Selecting from crystals that contain hafnium by formation energy

We search 11 crystals that contain hafnium for a formation energy of -1.1080 eV/atom within 0.1000 eV/atom, calculating each candidate separately with r2SCAN in VASP 6.6.1. From earlier calculations, the mean nearest-neighbour distance of every candidate is known:

<table>
<tr><th>candidate</th><th>mean nearest-neighbour distance (Å)</th></tr>
<tr><td>Hf3TaC4 (Pm-3m)</td><td>2.2919</td></tr>
<tr><td>HfFe2 (cubic Laves)</td><td>2.6227</td></tr>
<tr><td>ZrHfTi2Si4Ge4 (P2)</td><td>2.6012</td></tr>
<tr><td>ZrHf2MoO8 (P-42m)</td><td>2.0517</td></tr>
<tr><td>Zr3Hf2O10 (C2/m)</td><td>2.1858</td></tr>
<tr><td>HfSnO4 (I4_1md)</td><td>2.0664</td></tr>
<tr><td>HfPd3 (R-3m)</td><td>2.7872</td></tr>
<tr><td>HfTi3Se8 (P1)</td><td>2.5356</td></tr>
<tr><td>Sr2ZrHfO6 (P4mm)</td><td>2.2050</td></tr>
<tr><td>Sr3Hf2TaO9 (P4/mmm)</td><td>2.2021</td></tr>
<tr><td>Hf3BN2 (Immm)</td><td>2.2983</td></tr>
</table>

This trend holds for crystals that contain hafnium in earlier results: as the mean nearest-neighbour distance gets larger, the formation energy mostly gets higher. It guides which candidate comes next.

The search begins with Zr3Hf2O10, which gives -3.7859 eV/atom. Since the value is too low, we move to a larger mean nearest-neighbour distance and calculate HfFe2 (2.6227 Å), which yields -0.2618 eV/atom. From a straight line through the last two points, the target lies at a mean nearest-neighbour distance near 2.5178 Å. The nearest remaining crystal, HfTi3Se8 at 2.5356 Å, returns -1.1342 eV/atom. The result falls within the tolerance of the target, so this crystal is the one sought, found after three runs.